Finding the biaxial strain in the (100) plane that gives Cu3PTe4 (I-42m) a desired volume per atom

At which biaxial strain in the (100) plane does the volume per atom of Cu3PTe4 (I-42m) come to 25.1 Å³, within a tolerance of 0.1 Å³? To answer this, a series of r2SCAN calculations was run in VASP. Calculations are available only at -2, -1, 0, +1 and +2 %, so the answer can be given only in terms of these settings.

The first setting tried is 0 %, which gives 25.6 Å³. The value obtained so far is too high, and since stretching a crystal usually gives it more volume, the next run was placed at -1 %, which gave 25.4 Å³. Drawing a straight line through the two most recent runs places the target at roughly -2.5 %, so the next run is made at the nearest available setting, -2 %, and gives 25.1 Å³. The result is thus within the tolerance, which concludes the search after three runs.